### A search over the share of As replaced by P for the lattice parameter b of Zn2Sn2SbAs3 (C2)

The lattice parameter b of Zn2Sn2SbAs3 (C2) depends on the share of As replaced by P, and the task is to find the setting at which it equals 5.929 Å within 0.008 Å. All calculations use r2SCAN in VASP 6.6.1. For this question, the available settings are 0, 33.3, 66.7, 83.3 and 100 %. Runs at any setting in between cannot be made.

The initial run is made at 100 % and gives 5.822 Å. With the first run at an extreme setting and its value too low, all remaining choices lay on one side. Of these, 66.7 % was taken next. Its result was 5.877 Å. By a linear estimate from the two most recent runs, the target lies at about 35 %. The calculation at the nearest available setting, 33.3 %, gives 5.926 Å. The value now agrees with the target of 5.929 Å within the tolerance, and the search is complete after three runs.